### Finding a crystal with a target Fermi velocity among crystals that contain platinum

Among 13 crystals that contain platinum, I look for a Fermi velocity of 5.16 ×10⁵ m/s within 0.30 ×10⁵ m/s. Each candidate is calculated in turn with optB86b-vdW in VASP 6.6.1.

The volume per atom of each candidate is known from earlier calculations and is listed in the table below.

```
candidate     structure  volume per atom (Å³)
Ga2Pt      antifluorite                  17.7
TaPt2            I4/mmm                  16.2
LiIn2Pt         Heusler                  17.8
CoPtW2             Pmm2                  14.3
FeNiPdPt           Pmmm                  13.3
Pt3Re            I4/mmm                  15.1
CoPtSeO             R3m                  13.9
Pt2Si            I4/mmm                  15.6
AuPtSn2           P-3m1                  21.6
FePt3        Cu3Au type                  14.7
MnNiPdPt           Pmmm                  13.5
NiPt2Sn          P4/mmm                  15.3
In2Pt      antifluorite                  22.1
```

Since earlier results for crystals that contain platinum mostly pair a larger volume per atom with a higher Fermi velocity, I use the volume per atom to pick which candidate to try. The first candidate is In2Pt, for which I obtain 11.12 ×10⁵ m/s. The value lies above the target, so I select Ga2Pt, with a smaller volume per atom of 17.7 Å³. I find 9.97 ×10⁵ m/s. The result exceeds the target. I therefore choose CoPtSeO, whose volume per atom is smaller at 13.9 Å³, and obtain 2.85 ×10⁵ m/s. Following a straight line through the last two results, the target should lie near a volume per atom of 15.1 Å³. The closest remaining candidate, Pt3Re at 15.1 Å³, gives 5.03 ×10⁵ m/s. This crystal matches the target of 5.16 ×10⁵ m/s within the tolerance, so it is the one I was looking for. The search took four runs.